### A scan over the biaxial strain in the (001) plane to reach a wanted mean nearest-neighbour distance for Ba2SrTi3O9 (Cmmm)

For Ba2SrTi3O9 (Cmmm), we look for the biaxial strain in the (001) plane at which the mean nearest-neighbour distance comes to 2.1554 Å within 0.0010 Å. All runs use MACE-MPA-0 and are done in MACE 0.3.16. Runs can be done at -0.5, 0, +0.5 and +1 %, but not at any setting in between or beyond.

The search begins at 0 %, with a result of 2.1591 Å. So far the value is too high. Since stretching a crystal usually moves its atoms apart, the next setting to try is −0.5 %, which gives 2.1520 Å. None of the available settings works. The target of 2.1554 Å falls between the results for the neighbours −0.5 % and 0 %, and both miss by more than the tolerance. Of the two, −0.5 % comes closest with 2.1520 Å. A straight line between the results suggests about −0.26 %.